Screening of crystals that contain hafnium by band gap

Target for this search: a band gap of 5.504 eV, within 0.200 eV, among 13 crystals that contain hafnium. The candidates are calculated one by one with HSE06@PBE in GPAW. Structural relaxation was carried out separately, with r2SCAN+D3(BJ), before the present calculations. For all candidates, the mean atomic mass is available in advance. The values are as follows.

| candidate | structure | mean atomic mass (u) |
|---|---|---|
| HfCl4 | P2/c | 64 |
| ZrHf4Se10 | P-3m1 | 106 |
| Zr2Hf3S10 | C2/m | 69 |
| ZrHf2Te2S4 | C2/m | 92 |
| Hf2TeSeS2 | P-1 | 105 |
| HfSn2SeS5 | Cm | 73 |
| HfBr4 | P-43m | 100 |
| ZrHf2Se6 | C2/m | 102 |
| HfS3 | P2_1/m | 69 |
| HfSn3S8 | P-3m1 | 66 |
| Hf4Se3S5 | Cm | 93 |
| HfSe2 | CdI2 type | 112 |
| HfPtSnS6 | Cm | 76 |

Previous results for crystals that contain hafnium point to an opposing tendency, namely that a higher mean atomic mass mostly accompanies a smaller band gap. This informs the choice.

Starting with ZrHf2Te2S4, the result was 1.134 eV.

As the value is too low, the search moved to a lower mean atomic mass, choosing HfCl4 (64 u). The calculation gave 5.447 eV.

The result for HfCl4, 5.447 eV, meets the target. It was found after two runs.